Objective: find the biaxial strain in the (0001) plane at which the in-plane stress of Ca3WO6 (R-3) reaches -1.1 GPa within 0.2 GPa. Each run is a CHGNet 0.3.0 calculation in the chgnet package. Runs are available only at the following settings: -2, -1, +1 and +2 %.

The first run is made at -2 % and gives -2.5 GPa.

Because more stretching needs more tensile stress, and the value obtained so far is too low, the search moves to -1 %. This run gives -1.2 GPa. The result agrees with the target of -1.1 GPa within the tolerance. The search is complete after two runs.